The task is to find, among 13 films that contain gallium, one with a minimum direct gap of 1.0 eV within 0.1 eV. Candidates are calculated one by one with PBE in VASP. The following table lists the mean nearest-neighbour distance for every candidate, taken from earlier calculations.

| candidate | crystal structure | film | mean nearest-neighbour distance (Å) |
|---|---|---|---|
| Al5GaAs4P2(010) | Cm | 12.0 Å | 2.405 |
| Al3Ga2InSb6(10-10) | P31m | 13.3 Å | 2.690 |
| AlGaWO6(100) | P-42_1m | 6.9 Å | 1.838 |
| Al2GaP3(010) | Cc | 17.5 Å | 2.366 |
| Al3Ga2Sb5(010) | Cm | 4.4 Å | 2.644 |
| AlGaPN(11-20) | P3m1 | 3.5 Å | 1.932 |
| GaInAsP(11-20) | P3m1 | 6.2 Å | 2.438 |
| Al4GaP5(11-20) | R3m | 3.9 Å | 2.302 |
| GaP(0001) | R-3m | 6.4 Å | 2.277 |
| Al2GaIn2Sb5(11-20) | R3m | 9.0 Å | 2.736 |
| GaAlN2(010) | Cm | 6.3 Å | 1.852 |
| Al3Ga2As5(100) | I-4m2 | 8.1 Å | 2.463 |
| Al3Ga2Sb4As(11-20) | R3m | 6.5 Å | 2.623 |

Earlier results for films that contain gallium show that those with a larger mean nearest-neighbour distance mostly have a smaller minimum direct gap. This guides the choice among the candidates.

1. First comes Al3Ga2Sb5(010). Its minimum direct gap is 1.4 eV.
2. This is too high, so the next candidate has a larger mean nearest-neighbour distance: Al2GaIn2Sb5(11-20), at 2.736 Å. It gives 1.0 eV.

This crystal meets the target of 1.0 eV within the tolerance and is the one that was looked for.